Locating a desired formation energy among crystals that contain niobium

We screened 10 crystals that contain niobium for a formation energy of -0.9599 eV/atom, within 0.0900 eV/atom, by calculating one candidate at a time with PBE in VASP 6.6.1. Values of the volume per atom from earlier calculations were available for all candidates and are given below.

| candidate | structure | volume per atom (Å³) |
|---|---|---|
| LuHfNbAl | Pmm2 | 21.0 |
| TiNbAl4CuRu | Pmm2 | 15.2 |
| CaNb2Se6 | P4_2/mnm | 27.2 |
| ErNbO4 | Cmmm | 13.4 |
| Ta3Nb3As2P4 | Pmm2 | 16.5 |
| Na2NbSbO6 | Fm-3m | 12.4 |
| TaNbP2 | C2 | 15.9 |
| HfNbGe2O8 | P-4m2 | 10.9 |
| TaNb2N3 | R32 | 10.9 |
| NbVO5 | Cc | 11.7 |

Among crystals that contain niobium, a larger volume per atom had mostly gone with a higher formation energy in earlier results, and this was used to select the next candidate.

The search started with Ta3Nb3As2P4 and obtained -0.8578 eV/atom. This result was too high, so a crystal with a smaller volume per atom was taken next: TaNbP2, with 15.9 Å³, gave -0.9952 eV/atom. This crystal was therefore identified as the one sought, and the search ended after two runs.